**Finding the pressure that gives GaBPN (P3m1) the wanted band gap**

The question is at which pressure the band gap of GaBPN (P3m1) reaches 1.70 eV, within 0.02 eV. We answer it with G0W0@PBE calculations in ABINIT. One thing to keep in mind: the structures were relaxed beforehand with a different method, PBE. The set of possible runs is limited to 0, 5, 10 and 15 GPa.

So first we try 0 GPa. That gives 1.33 eV. So the opening run was at the edge of the range, and it gave too low a value. There is no room to go further out, which means every remaining candidate is on one side. We take 5 GPa next and get 1.48 eV.

A linear estimate from the last two points puts the target near 12.3 GPa. So we go to 10 GPa, the closest available setting, and get 1.59 eV. If we draw a straight line through the last two runs, it reaches the target at about 15.0 GPa. The nearest setting we can use is 15 GPa, and that gives 1.69 eV. That's close enough to 1.70 eV: 15 GPa gives 1.69 eV, and we needed four runs.